The goal is a mean nearest-neighbour distance of 2.1778 Å, within 0.0200 Å, among 10 crystals that contain vanadium. The candidates are calculated one by one with PBE in CP2K 2026.2.

The mean atomic mass is already known for every candidate and is listed below.

| candidate | structure | mean atomic mass (u) |
|---|---|---|
| VSiC2 | R3m | 25.76 |
| Li2TaVO6 | R3 | 34.18 |
| TaVN2 | Pmm2 | 64.98 |
| Sr2VBiO6 | I4/m | 53.12 |
| VAlO4 | P6_3mc | 23.65 |
| NbVSiC | R3m | 45.99 |
| NbVSiC | P4/mmm | 45.99 |
| Hf2VCN2 | P3m1 | 74.66 |
| HfV3 | Cmmm | 82.83 |
| Hf3VCN3 | Amm2 | 80.06 |

For crystals that contain vanadium, earlier results suggest that the mean atomic mass and the mean nearest-neighbour distance mostly rise together, so those with a higher mean atomic mass tend to have a larger mean nearest-neighbour distance. This guides the choice.

For VSiC2, the first candidate, the calculation yields 1.9115 Å. Below target. The next choice is Sr2VBiO6, with a higher mean atomic mass of 53.12 u. Its result is 2.0929 Å. Drawing a straight line through the two latest results suggests a mean atomic mass of roughly 65.93 u. The closest remaining crystal is TaVN2, at 64.98 u, which yields 2.1479 Å. A straight line through the last two results puts the target at a mean atomic mass of about 71.43 u. Of the remaining candidates, Hf2VCN2 comes nearest with 74.66 u, and it gives 2.1763 Å. With this result the search is complete, as this crystal is the one we set out to find.